## Selecting a crystal with a target change in volume per atom from bismuth-doped crystals

To identify a crystal with a change in volume per atom of 2.8 % (tolerance 0.2 %) among 10 bismuth-doped crystals, r2SCAN+rVV10 calculations were run in the unnamed plane-wave code for one candidate at a time.

The table below gives the distance to the site's neighbours for each candidate, as obtained in previous calculations.

```json
[
  {"candidate": "SiN2", "crystal structure": "Pa-3", "defect": "Bi-doped, cell of 48 atoms", "mean distance to neighbours (Å)": 2.1860},
  {"candidate": "Ge3SnSe3S", "crystal structure": "Pm", "defect": "Bi-doped, cell of 32 atoms", "mean distance to neighbours (Å)": 2.7799},
  {"candidate": "Mo2Te3S", "crystal structure": "P3m1", "defect": "Bi-doped, cell of 24 atoms", "mean distance to neighbours (Å)": 2.8730},
  {"candidate": "WSi2", "crystal structure": "P6_222", "defect": "Bi-doped, cell of 27 atoms", "mean distance to neighbours (Å)": 2.7591},
  {"candidate": "Hg5Te2Se2S", "crystal structure": "Cm", "defect": "Bi-doped, cell of 30 atoms", "mean distance to neighbours (Å)": 2.8918},
  {"candidate": "Cu3AsS4", "crystal structure": "I-42m", "defect": "Bi-doped, cell of 32 atoms", "mean distance to neighbours (Å)": 2.5702},
  {"candidate": "Cd4Te3S", "crystal structure": "Pmm2", "defect": "Bi-doped, cell of 32 atoms", "mean distance to neighbours (Å)": 2.8145},
  {"candidate": "TiZnO3", "crystal structure": "R3c", "defect": "Bi-doped, cell of 40 atoms", "mean distance to neighbours (Å)": 2.1347},
  {"candidate": "CaTiGeO5", "crystal structure": "C2/c", "defect": "Bi-doped, cell of 32 atoms", "mean distance to neighbours (Å)": 2.0887},
  {"candidate": "LaAlO3", "crystal structure": "R-3c", "defect": "Bi-doped, cell of 40 atoms", "mean distance to neighbours (Å)": 2.2205}
]
```

Among bismuth-doped crystals, earlier results showed that the change in volume per atom was mostly smaller where the distance to the site's neighbours was larger, and candidates were chosen accordingly.

1. The first candidate was Bi-doped Cd4Te3S, for which the change in volume per atom came out as 0.3 %.
2. The result was too low, so a crystal with a smaller distance to the site's neighbours was chosen next: Bi-doped Cu3AsS4, with a distance to the site's neighbours of 2.5702 Å. It gave 2.9 %.

With this result, the crystal that was looked for had been found.